For TiCrN2 (P4/mmm), the goal is an in-plane stress of 4.3 GPa within 1.0 GPa, and MACE-MPA-0 calculations in MACE 0.3.16 are used to find the biaxial strain in the (110) plane that achieves it. Only the settings -2.4, -1.2, +1.2 and +2.4 % were available for the calculations, and any answer must be drawn from them.

We begin at -2.4 %, which yields -14.9 GPa. The value so far was too low. Because more stretching needs more tensile stress, the next run used +1.2 %, which gave 4.6 GPa. After two runs, the setting +1.2 % gives 4.6 GPa, which meets the target of 4.3 GPa.